**Target mean nearest-neighbour distance for PaRbF6 (Cmme): search over pressure**

The aim is to find the pressure at which the mean nearest-neighbour distance of PaRbF6 (Cmme) reaches 2.227 Å, within 0.002 Å. This is determined by calculations with r2SCAN+D3(BJ) in the unnamed code. Calculations are available only at the following settings: 0, 2.5, 5 and 7.5 GPa.

Run 1 is made at 7.5 GPa and gives 2.216 Å. It is known that pressure usually brings the atoms closer together. As the value was too low, the search moved to 2.5 GPa, and the result was 2.241 Å. A straight line through the last two runs reaches the target at about 5.3 GPa. The nearest available setting is 5 GPa, which gives 2.227 Å. This is within the tolerance, and the search was stopped after three runs.